The aim is to find which of 10 films that contain rhodium has a maximum atomic spin moment of 2.1 μB, within 0.1 μB. The maximum atomic spin moment is calculated for one candidate at a time with PBE in SIESTA 5.4.2.

For each candidate, the density of states near the Fermi level is already known from earlier calculations and is shown in the table.

| candidate | crystal structure | film | DOS within 0.2 eV of the Fermi level (states/eV per atom) |
|---|---|---|---|
| Co2Rh(0001) | – | 12 Å, Rh at the surface | 1.1 |
| Fe2CoRh(001) | Cmcm | 8.3 Å | 0.7 |
| Al2CoRh(110) | P4/mmm | 6.2 Å | 0.6 |
| In2Fe3Rh5(110) | – | 11 Å, In at the surface | 0.6 |
| Zr2Fe3Rh5(110) | – | 11 Å, Zr at the surface | 1.0 |
| CuRh2(101) | I4/mcm | 7.3 Å | 1.6 |
| Mg2Fe3Rh5(110) | – | 11 Å, Mg at the surface | 0.6 |
| FeRh(110) | – | 11 Å, Fe at the surface | 0.8 |
| Ni2Rh3(100) | C2/m | 7.5 Å | 1.8 |
| CoRh(11-20) | R-3m | 7.9 Å | 1.4 |

For films that contain rhodium, earlier results indicate that the maximum atomic spin moment is mostly smaller when the density of states near the Fermi level is higher. This rule guided the next choice.

The search begins with Mg2Fe3Rh5(110), which gives 3.3 μB. Too high a value calls for a higher density of states near the Fermi level. The next candidate, Zr2Fe3Rh5(110) with 1.0 states/eV per atom, gives 3.2 μB. The value exceeds the target. Next is CoRh(11-20), whose density of states near the Fermi level is higher, at 1.4 states/eV per atom. The result is 2.0 μB. The result matches the target of 2.1 μB, so this is the crystal sought. The search took three runs.